### Searching crystals of space group Cmc2_1 for a chosen band gap

Our goal is a band gap of 0.6 eV, within 0.1 eV, among 9 crystals of space group Cmc2_1. We compute the band gap of one candidate after another with r2SCAN in GPAW. PBE supplies the relaxed structures on which these calculations rest.

The mean atomic mass is known for all candidates. The table collects it.

| candidate | mean atomic mass (u) |
|---|---|
| Li4ZrS3O | 25.68 |
| MgZnCdS3 | 49.71 |
| Ti2N2O | 27.95 |
| Li4SnS3O | 28.74 |
| MgZnCdO3 | 41.68 |
| Ge2N2O | 37.85 |
| Al2InN3 | 35.13 |
| Al2InAs3 | 65.59 |
| ZrGeTe4 | 112.38 |

The choice follows a trend seen in earlier results for crystals of space group Cmc2_1. Those with a higher mean atomic mass mostly have a smaller band gap.

We begin the search with Ge2N2O and obtain 3.1 eV. That is too high, so we turn to a crystal with a higher mean atomic mass: ZrGeTe4, with 112.38 u. It gives 0.6 eV. With this crystal the search is complete after two runs, since it is the one we are looking for.